The question is this. At what share of Cd replaced by Mg does the band gap of CdS (zinc blende) reach 4.20 eV, within 0.10 eV? We answer it with SCAN calculations in GPAW 26.7.0. Runs are only possible at 0, 25, 50, 75 and 100 %.

We start at 75 %. The result is 3.26 eV. The result lies below the target, and one run gives no direction. So we also run at 50 %, which gives 2.59 eV. That step went the wrong way. We turn back and try 100 %, on the other side. It gives 4.14 eV. That is close enough to 4.20 eV. The search stops after three runs.